Finding the biaxial strain in the (0001) plane that gives SiO2 (P6_222) a chosen band gap

What biaxial strain in the (0001) plane gives SiO2 (P6_222) a band gap of 6.00 eV, within 0.01 eV? r2SCAN calculations in VASP provide the answer. Before these calculations, all structures had been relaxed with PBE. The choice is limited to 0, +1, +2 and +3 %, since runs are possible only there.

Starting at 0 %, the value is 6.14 eV. At the first setting, which lies at one end of those available, the value is too high. It follows that the next candidate is +1 %. This run gives 6.11 eV. Continuing in the same direction, a run at +3 % gives 6.01 eV. That is close enough to 6.00 eV. The search needed three runs in all.